Which of 13 crystals that contain arsenic has a minimum direct gap of 3.3 eV, within 0.1 eV? Each candidate is calculated in turn. The calculations use PBE0@PBE in GPAW 26.7.0. The crystal structures were relaxed beforehand with PBEsol. Known values of the mean atomic mass for the candidates are these.

```
candidate              mean atomic mass (u)
Al2Ga2AsP3 (Pm)                        45.2
Ga3AsP2 (P3m1)                         57.7
Al2AsP (P3m1)                          40.0
Al2InSbAs2 (I-4m2)                     73.4
Ba2AsCl (R-3m)                         96.3
Al3As2P (P6_3mc)                       43.6
Ba3B2As4 (P2_12_12_1)                  81.5
MgAs2O6 (P-42_1m)                      30.0
B2SbAs (R3m)                           54.6
AlAsO4 (I-4)                           27.7
TaAsO4 (Pmn2_1)                        53.3
Al4AsP3 (Cm)                           34.5
Ga4SbAs2P3 (Cm)                        64.3
```

Earlier results cover crystals that contain arsenic. In them, a smaller minimum direct gap usually accompanies a higher mean atomic mass. That trend guides which candidate comes next.

1. First candidate: Ba3B2As4. The calculation gives 2.7 eV.
2. The result is too low. Next comes Al2InSbAs2, with a lower mean atomic mass of 73.4 u. Its value is 2.0 eV.
3. With Al2InSbAs2, the result drifted away from the target. So the mean atomic mass is only a rough guide. The search goes on. As the last result was too low, the search moved to a lower mean atomic mass and took B2SbAs (54.6 u), giving 2.8 eV.
4. Drawn straight through the last two results, the line meets the target near 42.8 u in mean atomic mass. Al3As2P comes nearest of the rest, at 43.6 u. The value is 3.3 eV.

It matches the target of 3.3 eV. The search stops after four runs.